The question was which of 10 crystals that contain lithium comes to a band gap of 2.8 eV, within 0.1 eV. I calculated the band gap one candidate at a time with WC in FLEUR MaX-R8.1. The geometries come from an earlier relaxation with PBEsol, not from these calculations. I started from the known mean atomic mass of each candidate, listed in the table below.

```
candidate   structure  mean atomic mass (u)
Li4In2CoAg        R3m                  53.0
LiH         rock salt                   4.0
LiBr         wurtzite                  43.4
Li3Sb        P6_3/mmc                  35.6
K2Li2TeS         Imma                  42.0
LiB          P6_3/mmc                   8.9
LiIr          WC type                  99.6
LiAgCl2          Pmmn                  46.4
LiAuTe           Cmcm                 110.5
LiAg2Ge       Heusler                  73.8
```

The choice was guided by earlier results for crystals that contain lithium, where those with a higher mean atomic mass mostly have a smaller band gap.

The search began with K2Li2TeS, at 2.6 eV. The value fell short, so I went on to LiB, whose mean atomic mass of 8.9 u is lower. It came out at 0.0 eV. The rule of thumb failed for LiB, whose result lay further from the target, so the mean atomic mass alone does not settle it. The search continued from that point. Since the result was below the target, I moved to LiH, with a lower mean atomic mass of 4.0 u, and got 2.8 eV. This is therefore the crystal the search was meant to find, reached after three runs.